Locating the biaxial strain in the (110) plane that yields a desired minimum direct gap for SiC (zinc blende)

For SiC (zinc blende), we vary the biaxial strain in the (110) plane until the minimum direct gap matches 4.45 eV to within 0.01 eV, calculated with PBEsol in the unnamed plane-wave code. Only the settings 0, +0.5, +1 and +1.5 % are admissible for the calculations.

Starting from +1 %, the calculation gives 4.31 eV. With the result below the target and only one point available, a run at 0 % tests the direction. It returns 4.45 eV. The search is complete after two runs, since this value matches the target within the tolerance.